In this part I wanted to find out at which biaxial strain in the (001) plane the density of La4Ni3O8 (I4/mmm) reaches 6.99 g/cm³, within 0.01 g/cm³. To answer this I ran calculations with PBE in VASP. I could only run the calculations at -1, 0, +1 and +2 %.

The first calculation was at 0 %, and the result was 6.89 g/cm³. The value so far was too low. Since stretching a crystal usually lowers its density, I moved to -1 %, which gave 6.99 g/cm³. That is close enough to the target of 6.99 g/cm³, and the search ended after two runs.